Here the share of Zn replaced by Cd is varied until the lattice parameter b of Mg2Zn3O5 (Imm2) lies within 0.050 Å of 17.172 Å. Every run uses r2SCAN and the program VASP. Only the settings 0, 33.3, 66.7 and 100 % can be computed. Intermediate values are not available.

We begin at 33.3 % and obtain 16.581 Å. Too low so far. To learn which way the value moves, we add a run at 66.7 %, which yields 16.832 Å. We moved in the right direction but fell short, and the next run is therefore at 100 %. It yields 17.204 Å. This is within the tolerance, so the search stops here.